Which of 15 crystals that contain tin has a bulk modulus of 78.8 GPa, within 6.0 GPa? To find out, the bulk modulus was calculated for one candidate after another with PBEsol in GPAW. The following table shows the volume per atom of each candidate, which was obtained in earlier calculations.

```
candidate     structure  volume per atom (Å³)
Fe3Sn             Fm-3m                  13.0
SiSn               Imm2                  26.8
LiAlPtSn          F-43m                  16.1
Mg8Si3Sn          Pm-3m                  22.1
MgAuSn     half-Heusler                  22.0
Ti2GeSnO8          Cmm2                  10.6
Rb2SnPbI6        P4/mmm                  47.4
GeSnTe2              Pm                  28.9
CdSnO2             I4mm                  17.8
SiGe4Sn3          P-43m                  26.5
HfNiSn     half-Heusler                  18.4
Cs4SnS4           P-43m                  36.9
SnSbClO2           Cmcm                  17.5
CaAl2SnO6           R-3                  12.4
SnP               P-3m1                  24.7
```

Previous results indicate that, for crystals that contain tin, those with a larger volume per atom tend to have a lower bulk modulus. I used this to select the candidates. The calculation for GeSnTe2, the first candidate, gives 36.1 GPa. The result falls short of the target, so MgAuSn was chosen for its smaller volume per atom (22.0 Å³). It gives 78.3 GPa. With 78.3 GPa, MgAuSn is close enough to 78.8 GPa, and the search finished after two runs.